**Tuning the minimum direct gap of Zr3TiO8 (Amm2) through the pressure**

The aim here is to find the pressure at which Zr3TiO8 (Amm2) has a minimum direct gap of 3.816 eV, to within 0.008 eV, using mBJ in VASP. The structures used here come from a prior relaxation with r2SCAN. Runs can be carried out at 0, 4, 8 and 12 GPa but not in between or beyond these settings.

At 4 GPa, the starting point, the result is 3.798 eV. The result lies below the target. To learn which way to go, we add a run at 12 GPa, which gives 3.842 eV. A linear estimate through the two most recent results points to about 7.3 GPa. At 8 GPa, the nearest setting available, we get 3.840 eV. This search finds no suitable setting. The closest result is 3.798 eV, from 4 GPa, and it belongs to the neighbouring pair 4 GPa and 8 GPa, whose results lie on either side of the target of 3.816 eV without either being within the tolerance. A straight line between them reaches the target at roughly 5.7 GPa.